This search looked for a crystal among 10 crystals of space group C2/m that contain chlorine whose minimum direct gap was 2.325 eV to within 0.100 eV. Each candidate was calculated separately with LDA in FLEUR. The geometries had been relaxed with a different method, PBE+D3(BJ), prior to these calculations. The candidates and their known mean atomic mass were as follows.

| candidate | mean atomic mass (u) |
|---|---|
| AlAuCl4 | 61.0 |
| InAgCl4 | 60.7 |
| MgZnCl4 | 38.6 |
| CuSbCl4 | 54.5 |
| GaCuCl4 | 45.8 |
| LiGaCl4 | 36.4 |
| MgCdCl4 | 46.4 |
| AlCl3 | 33.3 |
| Mg2ZnCl6 | 36.3 |
| GaAuCl4 | 68.1 |

The choice was guided by earlier results for crystals of space group C2/m that contain chlorine: in most of them, a higher mean atomic mass came with a smaller minimum direct gap.

The first calculation, for CuSbCl4, gave 0.575 eV.

To bring the value up toward the target, MgZnCl4 was taken next for its lower mean atomic mass of 38.6 u. The result was 4.213 eV.

The last two results, joined by a straight line, suggested a mean atomic mass of about 46.9 u. The next run was therefore for MgCdCl4, at 46.4 u, and gave 3.772 eV.

The search ended without a match. Based on the results so far and the rule that guided the search, the wanted crystal was expected to have a mean atomic mass between 46.4 u and 54.5 u, but none of the untried candidates fell in that range. The closest result was that of MgCdCl4, at 3.772 eV.